Selecting among crystals of space group I4/mmm by basal-plane thermal expansion coefficient at 300 K

We look for a crystal with a basal-plane thermal expansion coefficient at 300 K of 12.3 ×10⁻⁶/K, within 0.6 ×10⁻⁶/K, among 11 crystals of space group I4/mmm. Candidates are calculated one at a time with PET-OMAD-S, using UPET 0.3.1. From earlier calculations, the shear modulus is already known for each candidate. The values are as follows.

| candidate | shear modulus (GPa) |
|---|---|
| InAu2 | 9.8 |
| Sc3GaN4 | 146.7 |
| MoSi2 | 158.8 |
| MoGe2 | 126.1 |
| YC2 | 53.2 |
| TaSi2 | 105.3 |
| Ca2Bi | 23.7 |
| ScAu2 | 51.3 |
| TaMo2 | 83.7 |
| Al2GaN3 | 182.9 |
| K2HgO2 | 14.7 |

The selection is guided by a trend seen in earlier results for crystals of space group I4/mmm: a higher shear modulus mostly comes with a smaller basal-plane thermal expansion coefficient at 300 K.

We start with MoGe2, which gives 9.4 ×10⁻⁶/K.

This is too low, so the next candidate has a lower shear modulus: TaMo2, whose shear modulus is 83.7 GPa. It gives 5.0 ×10⁻⁶/K.

With TaMo2, the value moved away from the target despite the rule of thumb, so the shear modulus is not the whole story. The search carries on from here. Since the value is too low, the next choice is ScAu2, with a lower shear modulus of 51.3 GPa. The result is 12.4 ×10⁻⁶/K.

With this result, the search for a crystal near 12.3 ×10⁻⁶/K is complete.